For B2AsN (P-4m2), the question is which pressure brings the lattice parameter c to 4.220 Å, within 0.002 Å. Runs with LDA in Quantum ESPRESSO settle it. Only a discrete set of settings can be examined here, namely 0, 3, 6 and 9 GPa.

Starting at 0 GPa, we find 4.252 Å. The value so far is too high. Since pressure usually shortens the lattice parameters, the next setting lies on the side that corrects this, and it is 3 GPa. It gives 4.235 Å. A straight line through the last two runs reaches the target at about 5.6 GPa. The nearest setting available is 6 GPa, which gives 4.219 Å. This lies within the tolerance of the target, so the search ends after three runs.